Using the unnamed code at the PBE level, I search 13 crystals with the zinc-blende structure for a transverse speed of sound of 4.115 km/s, with a tolerance of 0.080 km/s, calculating one candidate at a time.

The table gives the mean nearest-neighbour distance of every candidate, as obtained in earlier calculations.

| candidate | mean nearest-neighbour distance (Å) |
|---|---|
| NbN | 2.06 |
| CdTe | 2.87 |
| InAs | 2.68 |
| SiGe | 2.42 |
| GeSn | 2.69 |
| InSb | 2.87 |
| InN | 2.19 |
| GaN | 1.97 |
| GaAs | 2.49 |
| InP | 2.58 |
| ZnO | 2.00 |
| AlSb | 2.70 |
| GaSb | 2.69 |

In earlier results for crystals with the zinc-blende structure, candidates with a larger mean nearest-neighbour distance mostly showed a lower transverse speed of sound. I choose the next candidate accordingly.

GaAs is calculated first and gives 2.835 km/s.

With the result below the target, I move to GaN, whose mean nearest-neighbour distance of 1.97 Å is smaller. The calculation gives 4.167 km/s.

The value agrees with 4.115 km/s within the tolerance, so this crystal is the answer to the search.